Finding the biaxial strain in the (110) plane that gives TiO2 (I4_1/amd) a chosen maximum zone-centre phonon frequency without LO shift

Our target is a maximum zone-centre phonon frequency without LO shift of 647.63 cm⁻¹ for TiO2 (I4_1/amd), within 1.00 cm⁻¹. We vary the biaxial strain in the (110) plane and calculate each setting with PBEsol in GPAW 26.7.0. The answer has to come from a fixed set of settings, because runs are possible only at -3, -2, -1 and 0 %.

We start with 0 % and obtain 626.73 cm⁻¹.
Our first choice is the setting at one end of the range, and the result is too low. Only one side is left to search. We continue with −2 %, which gives 641.05 cm⁻¹.
A straight line through the last two runs reaches the target at about −2.9 %. The nearest available setting is −3 %, which gives 648.10 cm⁻¹.
With this value inside the tolerance, the search is complete after three runs.